At what biaxial strain in the (0001) plane does the density of Y3C2Br (P-3m1) reach 5.499 g/cm³, to within 0.010 g/cm³? In this example we answer that question with LDA calculations in VASP. Runs are possible at -1.5, -0.75, 0, +0.75 and +1.5 %, and at no other settings in between or beyond these.

We begin at 0 %, which gives 5.551 g/cm³. So far the value is too high. Since stretching a crystal usually lowers its density, the next setting to try is +1.5 %, which gives 5.437 g/cm³. Fitting a straight line to the last two runs puts the target at about +0.68 %. Running at the nearest available setting, +0.75 %, we obtain 5.493 g/cm³. That falls within the tolerance, and the search is complete.